For AlGaAsN (P3m1), the thickness of a film with (11-20) faces is sought at which the surface energy equals -0.06 J/m² to within 0.02 J/m². The runs use PBE in Quantum ESPRESSO 7.5. Calculations can be done at 5.4, 7.2, 9 and 10.8 Å and at no other setting.

Starting at 9 Å, the result is 0.03 J/m².

The value is too high. Since a single run does not show the direction, a second one follows at 10.8 Å and gives -0.06 J/m².

With this value the target of -0.06 J/m² is met, and no further run is needed.